## Which biaxial strain in the (111) plane brings InAs (rock salt) to the wanted mean nearest-neighbour distance?

We calculate the mean nearest-neighbour distance of InAs (rock salt) with PBEsol in VASP 6.6.1 at several values of the biaxial strain in the (111) plane, and stop when it reaches 2.8202 Å within 0.0010 Å. At present the workflow accepts just the settings -0.8, 0, +0.8 and +1.6 %.

Our first run uses +0.8 % and returns 2.8339 Å. The last run leaves the value too high. It is known that stretching a crystal usually moves its atoms apart. Accordingly, the next run takes 0 %, giving 2.8272 Å. The last two runs define a straight line that meets the target at roughly -0.84 %. We take -0.8 %, the nearest available setting, and obtain 2.8204 Å. This lies within the tolerance, and the search closes after three runs.